# The band gap of crystals of space group I-42d and the choice of one crystal to match a target

Using mTASK in VASP 6.6.1, we calculated the band gap of one candidate at a time, looking among 8 crystals of space group I-42d for a value of 1.34 eV within 0.09 eV. The calculations started from structures that had been relaxed with r2SCAN. The known mean atomic mass of each candidate is given below.

| candidate | mean atomic mass (u) |
|---|---|
| Al2CO | 20.5 |
| CdGeAs2 | 83.7 |
| Mg2TeSe | 63.8 |
| InCuSe2 | 84.1 |
| GaCuSe2 | 72.8 |
| CdSnP2 | 73.3 |
| ZnGeAs2 | 72.0 |
| Al2TeC | 48.4 |

For crystals of space group I-42d, earlier results indicated that a higher mean atomic mass mostly went with a smaller band gap. We used this to choose among the candidates.

We began with GaCuSe2 and obtained 1.05 eV. The value lay below the target, so the search moved to a lower mean atomic mass. For ZnGeAs2, with 72.0 u, the calculation gave 1.11 eV. The last value fell short of the target, so Mg2TeSe, with its lower mean atomic mass of 63.8 u, was calculated next, giving 4.99 eV. After three runs, the search was stopped. The results gathered and the guiding rule placed the mean atomic mass of the wanted crystal between 63.8 u and 72.0 u, but no remaining candidate had a value there. Of the crystals computed, ZnGeAs2 came closest, with 1.11 eV.